This section determines the biaxial strain in the (0001) plane for which the density of ZnTe (P6_3mc) is 5.91 g/cm³ within 0.02 g/cm³. All runs use PBEsol in VASP 6.6.1. Runs are available at -2, -1, 0, +1 and +2 % and at no intermediate or further settings.

Starting at 0 %, the calculated value is 5.73 g/cm³.

Because stretching a crystal usually lowers its density, a value that is too low indicates which side to search. The next setting was -2 %, and the result was 5.90 g/cm³.

The result is within the tolerance, which ends the search. In total, two runs were needed.